What share of Sb replaced by As gives Al5Ga3Sb8 (Cm) a lattice parameter b of 8.7085 Å, within 0.0300 Å? PBE calculations in VASP provide the answer. Calculations are available only at 0, 12.5, 62.5, 75 and 100 %.

The first result, at 62.5 %, is 8.3776 Å. This is too low, and one run does not show which way to go, so a second run follows at 0 %. It gives 8.8046 Å. A linear estimate from the last two runs puts the target near 14 %. The closest available setting is 12.5 %, which gives 8.7232 Å. The search therefore ends, since the result is within the tolerance.